**Adjusting pressure to reach a set mean nearest-neighbour distance in Mg3GeO4 (Cm)**

At which pressure would the mean nearest-neighbour distance of Mg3GeO4 (Cm) come to 1.993 Å, within 0.001 Å? This was determined by rev-vdW-DF2 calculations in VASP 6.6.1. Runs were possible only at the following settings: 0, 3, 6 and 9 GPa.

The search began at 0 GPa, which gave 2.019 Å. The current value was too high, and pressure usually brings the atoms closer together. Accordingly, 6 GPa was chosen as the next setting. Its run gave 2.001 Å. A linear estimate from the last two runs put the target at about 8.7 GPa, so the next run was made at the nearest available setting, 9 GPa. It gave 1.993 Å. This value was accepted as within the tolerance, which ended the search.